Using r2SCAN+D3(BJ)+SOC in the unnamed plane-wave code, we calculate the minimum direct gap of WMoS4 (P-3m1) at several settings of the biaxial strain in the (0001) plane, looking for the one that gives 1.32 eV within 0.01 eV. Runs are available at -0.5, 0, +0.5 and +1 % and at no other settings.

Starting at +1 %, the calculation returns 1.26 eV. The value from the first run, made at the end of the range, is too low. The remaining settings all lie on one side, so 0 % comes next. It yields 1.38 eV. From a linear estimate through the last two runs we get about +0.50 %, so we run at the nearest available setting, +0.5 %. It gives 1.32 eV. This lies within the tolerance, so we are done.

It helps to collect all the runs in one place, so the table below gives them in the order they were made.

\begin{tabular}{lr}
\hline
strain (\%) & minimum direct gap (eV) \\
\hline
1 & 1.26 \\
0 & 1.38 \\
0.5 & 1.32 \\
\hline
\end{tabular}